Search over 13 crystals that contain germanium for a density of 14.963 g/cm³ within 0.400 g/cm³. Method: MACE-MPA-0 in MACE 0.3.16, one candidate per run.

Each candidate's mean atomic mass is known beforehand and given below.

<table>
<tr><th>candidate</th><th>structure</th><th>mean atomic mass (u)</th></tr>
<tr><td>Si3Ge5</td><td>Cm</td><td>55.93</td></tr>
<tr><td>Ge3SnTe4</td><td>Cmmm</td><td>105.88</td></tr>
<tr><td>Ta3Pt3SiGe2</td><td>P-6</td><td>144.60</td></tr>
<tr><td>SiGePb2C4</td><td>P3m1</td><td>70.39</td></tr>
<tr><td>ZrGe5Sn4</td><td>R3m</td><td>92.92</td></tr>
<tr><td>MnCoIrGe</td><td>F-43m</td><td>94.68</td></tr>
<tr><td>Co3PdSiGe</td><td>Pmma</td><td>63.99</td></tr>
<tr><td>Ti3Co2NiSi2Ge</td><td>Pm</td><td>49.88</td></tr>
<tr><td>Ge2Sb2S5</td><td>Cm</td><td>61.01</td></tr>
<tr><td>BeGeAs2</td><td>R3m</td><td>57.87</td></tr>
<tr><td>Ni4Ir4Si5Ge3</td><td>Pm</td><td>85.12</td></tr>
<tr><td>Os3Ge</td><td>P6_3/mmc</td><td>160.83</td></tr>
<tr><td>Ti2GeSnO6</td><td>P4/mmm</td><td>38.31</td></tr>
</table>

Earlier results for crystals that contain germanium show that those with a higher mean atomic mass mostly have a higher density. This guides the choice.

The first candidate is Si3Ge5, with a density of 4.013 g/cm³.

Below the target, so a higher mean atomic mass is needed: Ta3Pt3SiGe2, at 144.60 u, gives 15.086 g/cm³.

The result meets 14.963 g/cm³ within the tolerance, and this crystal is the one looked for.